My aim was to find the biaxial strain in the (001) plane for which the in-plane stress of Fe6Co5Ni (Cmmm) comes to 0.82 GPa with an accuracy of 0.20 GPa. I did this with PBEsol in the unnamed code. My calculations are limited to the settings -1, -0.5, +0.5 and +1 %.

My first run, at -1 %, gave -1.54 GPa. Because more stretching needs more tensile stress, and my value was too low, I tried +0.5 % next and obtained 0.85 GPa. Because this result is within the tolerance of the target, I did not need any further runs. If I interpolate between the runs, exactly 0.82 GPa would be reached at about +0.481 %.